## Crystals that contain manganese screened for Debye temperature

I used SevenNet-0 in SevenNet to find which of 9 crystals that contain manganese reaches a Debye temperature of 385.99 K. The tolerance was 10.00 K, and each run covered one candidate. From earlier calculations we have the mean nearest-neighbour distance for each candidate:

| candidate | mean nearest-neighbour distance (Å) |
|---|---|
| MnFeB2 (Amm2) | 1.976 |
| Mn5CoSi6 (Immm) | 2.287 |
| MnCo2Pt5 (Cmmm) | 2.707 |
| ZrHf3Mn8 (P3m1) | 2.566 |
| Mn2Fe2Co3Pt7 (P4mm) | 2.643 |
| MnFe2CoNi4 (Pmmm) | 2.466 |
| MnFe3CoNiPt2 (Amm2) | 2.518 |
| MnNiAs (half-Heusler) | 2.416 |
| V2MnGa2Ni3 (Pn-3m) | 2.503 |

Earlier results for crystals that contain manganese show that those with a larger mean nearest-neighbour distance mostly have a lower Debye temperature. I used that to choose among the candidates. ZrHf3Mn8 came first. Its Debye temperature is 221.89 K. Too low, so I picked Mn5CoSi6, whose mean nearest-neighbour distance is smaller at 2.287 Å. Its result is 487.84 K. The linear estimate from the last two results points to a mean nearest-neighbour distance near 2.394 Å. The closest remaining candidate is MnNiAs, with 2.416 Å. Its result is 270.20 K. The short answer is that the search found nothing. In total it took three runs. Based on what we computed and on the search rule, the mean nearest-neighbour distance we need lies between 2.287 Å and 2.416 Å. I went through the candidates we had not tried yet. None of them has a mean nearest-neighbour distance in that range. The best we got was 487.84 K, for Mn5CoSi6.